One candidate at a time, calculations with PET-OMat-S in UPET 0.3.1 determine the elastic constant C12 until one of 12 crystals of space group R3m gives 32.70 GPa within 4.00 GPa.

Earlier calculations give the mean nearest-neighbour distance of each candidate, as the following table lists.

| candidate | mean nearest-neighbour distance (Å) |
|---|---|
| Li2IBr | 2.6048 |
| Hf2Ti2CN3 | 2.1990 |
| TiNbMoC2 | 2.1402 |
| TiNbWC2 | 2.1459 |
| ZnRuP2 | 2.2756 |
| CaAlSbS | 2.5247 |
| Be3PbSe2S2 | 2.2664 |
| Sc3AlInN5 | 2.2192 |
| Mg2Cd3SeS4 | 2.5364 |
| Ti2AlPd2P | 2.5440 |
| Zr2Co2SbAs | 2.5323 |
| Ga3In4N7 | 2.0486 |

In earlier results for crystals of space group R3m, the elastic constant C12 is mostly lower when the mean nearest-neighbour distance is larger. The candidates are chosen with this in mind. Starting with TiNbWC2, the search obtains 112.57 GPa. Since the value lies above the target, the search picks CaAlSbS, whose mean nearest-neighbour distance of 2.5247 Å is larger. It gives 34.38 GPa. This matches the target of 32.70 GPa, and the search ends after two runs.